### Finding the number of layers at which WS2 (R3m) reaches a chosen minimum direct gap

Calculations with PBEsol in FLEUR MaX-R8.1 are used to find out which number of layers brings the minimum direct gap of WS2 (R3m) to 1.758 eV, to within 0.010 eV. A separate method, PBE+D3(BJ), was used to relax the crystal structures before these calculations were made. Calculations can only be carried out at the following settings: 1, 2, 3 and 4 layers.

Starting at 1 layer, the calculated value is 1.915 eV. Since the first result was too high and it came from the setting at the very end of the range, the search had to move in the only direction left. This led to 2 layers, which gave 1.831 eV. The direction was right, but the step was not large enough, so 4 layers is tried next and gives 1.673 eV. Since the target falls between the values at 2 layers and 4 layers, a run is made at 3 layers, which lies in between. This gives 1.752 eV. The result is within the tolerance, so the search is complete after four runs.